The search is for a crystal among 15 crystals of three elements whose effective electron mass is 0.490 mₑ, within 0.020 mₑ. Candidates are calculated one at a time with PBE+D3(BJ) in CP2K.

The table below lists the minimum direct gap of each candidate, taken from calculations made earlier.

```
candidate           minimum direct gap (eV)
Sn5Se2S8 (P-3m1)                       1.18
AlSbO4 (P3_221)                        2.48
LiAlS2 (R3m)                           1.66
MgGeAs2 (I-42d)                        0.63
Zn4TeS3 (Cm)                           0.84
BiSBr (Pnma)                           1.90
BaNa2S2 (P-3m1)                        2.91
Sn5Se2S8 (P3m1)                        1.07
GaInSe2 (R3m)                          0.32
LiAlTe2 (R3m)                          0.36
Mg2SnS3 (Immm)                         1.20
ZnSn3O4 (P4mm)                         1.31
SrCaH4 (Pmn2_1)                        3.89
Ga2InN3 (I-4m2)                        0.58
Rb3Na2Br5 (I4/mmm)                     3.74
```

Since earlier results for crystals of three elements mostly pair a larger minimum direct gap with a larger effective electron mass, the candidates are chosen accordingly.

First, LiAlTe2 is calculated. Its effective electron mass comes out as 0.132 mₑ. To raise the value, a crystal with a larger minimum direct gap is needed. AlSbO4, with 2.48 eV, gives 0.476 mₑ. This crystal meets the target, and the search ends after two runs.